**A crystal with a set maximum zone-centre phonon frequency without LO shift among crystals that contain lithium**

Which of 12 crystals that contain lithium has a maximum zone-centre phonon frequency without LO shift of 393 cm⁻¹, within 20 cm⁻¹? Maximum zone-centre phonon frequency without LO shift is calculated one candidate at a time with PET-OMat-S in UPET.

Earlier calculations give the mean nearest-neighbour distance of each candidate:

```
candidate,structure,mean nearest-neighbour distance (Å)
LiLaCdAs2,Pmmm,2.822
NaLiV4O8,F-43m,2.023
Li3Cu5,P3m1,2.577
Li2MgZnH6,Fm-3m,1.959
Ba2NaLiP2,P-62m,3.036
Li2NbVO6,R3,1.872
NaLiS2,C2/m,2.397
Li2CuSn,F-43m,2.725
LiCoSeO,R3m,2.127
LiMnSb2,P4/nmm,2.830
CaLiPb,P-6m2,3.036
LiScTeS,Pmm2,2.516
```

In earlier results for crystals that contain lithium, the maximum zone-centre phonon frequency without LO shift is mostly lower when the mean nearest-neighbour distance is larger. This is used to pick candidates.

LiMnSb2 first: 220 cm⁻¹. That is too low, so the next candidate has a smaller mean nearest-neighbour distance: Li3Cu5, with 2.577 Å. It gives 402 cm⁻¹. This crystal lies within tolerance of the target, and the search is complete.